This search sought the share of B replaced by In giving BN (zinc blende) a mean nearest-neighbour distance of 1.7754 Å, within 0.0200 Å. All runs used PET-OMAD-S with UPET. Runs were possible only at 0, 25, 50, 75 and 100 %.

The search started at 0 %, which gave 1.5608 Å. Run 1, at the end of the range, fell short of the target. The search therefore continued on the one remaining side with 50 %, which gave 1.7773 Å. That met the target of 1.7754 Å within the tolerance, which closed the search. Interpolated between runs, the setting for exactly 1.7754 Å was about 49.6 %.